### Search over pressure for the mean nearest-neighbour distance of TiRu (CsCl type)

The pressure at which TiRu (CsCl type) has a mean nearest-neighbour distance of 2.602 Å (tolerance 0.001 Å) is determined from a series of LDA calculations with Quantum ESPRESSO. Calculations are available only at 0, 1.5, 3, 4.5 and 6 GPa.

The first run, at 0 GPa, gives 2.617 Å. The result is too high. The next setting, 1.5 GPa, was taken on the side indicated by the fact that pressure usually brings the atoms closer together. It gave 2.612 Å. A straight line through the last two runs reaches the target at about 4.5 GPa. The nearest available setting is 4.5 GPa, which gives 2.602 Å. This is within the tolerance of the target, and the search ends.